Runs with PW91 in FLEUR are used to pin down the biaxial strain in the (001) plane at which the band gap of ZrHfO4 (P-4m2) equals 3.400 eV, to within 0.040 eV. The geometries used here come from an earlier relaxation with PBEsol. Only 0, +1.5, +3 and +4.5 % are on offer as run settings.

Starting at 0 %, the result is 4.270 eV.

As the opening run used the end-most setting and the result was too high, the search can only go one way from here. +1.5 % gave 3.992 eV.

The last two runs, joined by a straight line, point to roughly +4.7 %. Running at +4.5 %, the nearest available, gives 3.401 eV.

Inside the tolerance, so no further runs are needed. Three runs in all.